**Finding the biaxial strain in the (001) plane that gives ZrHfSi2O8 (I-4m2) a desired volume per atom**

We ask at which biaxial strain in the (001) plane the volume per atom of ZrHfSi2O8 (I-4m2) reaches 11.666 Å³, within 0.050 Å³, and answer this with MACE-MPA-0 calculations in MACE. Runs are available at -3, -1.5, 0, +1.5 and +3 % and at no other settings.

Beginning at 0 %, we find 11.177 Å³.

The value so far is too low. Since stretching a crystal usually gives it more volume, the next run moved to +1.5 %, which gave 11.416 Å³.

From a straight line through the last pair of results, the target should be reached near +3.1 %. The nearest setting available to us is +3 %, and it yields 11.663 Å³.

This meets the target of 11.666 Å³ within the tolerance, which concludes the search.